### Screening crystals that contain barium for a chosen band gap

I looked among 14 crystals that contain barium for a band gap of 2.90 eV, within 0.20 eV. The band gap was calculated for one candidate after another, with HSE06 in VASP. All calculations start from structures that I relaxed earlier with PBE. The known mean atomic mass of the candidates is as follows.

\begin{tabular}{lr}
\hline
candidate & mean atomic mass (u) \\
\hline
Ba2In2O5 (Ima2) & 64.9 \\
BaSrTi2O6 (Pm) & 41.7 \\
BaSrZrTiO6 (Pmm2) & 46.0 \\
Ba3PbO (Pm-3m) & 127.0 \\
BaMgTi2O6 (Pmm2) & 35.3 \\
BaNa2MgPNO8 (P3) & 27.2 \\
BaNaSrLiH6 (F-43m) & 26.1 \\
Ba4Nb2AlFeO12 (Amm2) & 50.5 \\
Ba2Sr2TeSe3 (P4/mmm) & 101.8 \\
BaAgBi (P6\_3/mmc) & 151.4 \\
Ba3Hf2SnO9 (P4/mmm) & 68.8 \\
BaSrHfTiO6 (Pmm2) & 54.7 \\
BaMoO3 (cubic perovskite) & 56.3 \\
Ba2ZnTeO6 (Fm-3m) & 56.4 \\
\hline
\end{tabular}

For crystals that contain barium, earlier results indicate that a higher mean atomic mass mostly goes with a smaller value of band gap, and I chose the candidates with this in mind.

A first run for BaNa2MgPNO8 gives 6.38 eV. Too high, so I looked for a higher mean atomic mass and took Ba2Sr2TeSe3 (101.8 u). The result is 2.77 eV. This crystal meets the target of 2.90 eV, and I ended the search here.